At what biaxial strain in the (111) plane does Na2Se (antifluorite) attain a volume per atom of 26.053 Å³, to within 0.030 Å³? Calculations with PBEsol in GPAW are used to answer this. Within this study, a crystal can be evaluated at -0.5, 0, +0.5 and +1 % only.

Starting at 0 %, one obtains 25.869 Å³. The result up to this point is too low. Given that stretching a crystal usually gives it more volume, the setting +1 % is examined next. It gives 26.215 Å³. A straight line through the last two results reaches the target at about +0.53 %. The nearest available setting, +0.5 %, gives 26.042 Å³. With this result inside the tolerance, the search is complete after three runs.